Goal: find the pressure that brings the density of BaSnSO2 (P4/mmm) to 6.05 g/cm³ within 0.03 g/cm³, using PBE calculations in Quantum ESPRESSO. I can run the calculation at 0, 2.5, 5 and 10 GPa and at no other setting.

My first setting was 0 GPa, which gives 5.73 g/cm³. The value so far is too low. Since pressure raises the density, I moved to 5 GPa, which gave 6.04 g/cm³. 5 GPa meets the target with 6.04 g/cm³, so the search ends after two runs.